Search over strain along [001] under uniaxial stress for VFeSb (half-Heusler), target isotopically pure lattice thermal conductivity at 300 K 23.8 W/(m K) within 0.1 W/(m K), using PBEsol in VASP. Runs are possible only at 0, +0.5, +1 and +1.5 %.

First run at +0.5 %: 23.4 W/(m K).

Too low, and the direction is not yet known, so a second run at +1.5 %: 22.4 W/(m K).

A straight line through the last two results points to about +0.10 %. 0 % is the nearest setting and gives 23.8 W/(m K).

This is within tolerance, and the search ends after three runs.